This search looks for the biaxial strain in the (0001) plane at which the density of GeTe (R3m) equals 5.66 g/cm³, to within 0.01 g/cm³. All runs are done with PBE in CP2K. Runs can only be done at 0, +0.75, +1.5 and +2.25 %.

The first run, at 0 %, gives 5.78 g/cm³.

So far the result is too high. It is known that stretching a crystal usually lowers its density. This points to +1.5 % as the next setting, which gives 5.70 g/cm³.

A straight line through the last two runs reaches the target at about +2.25 %. The nearest available setting is +2.25 %, which gives 5.66 g/cm³.

This is within the tolerance. The search is complete.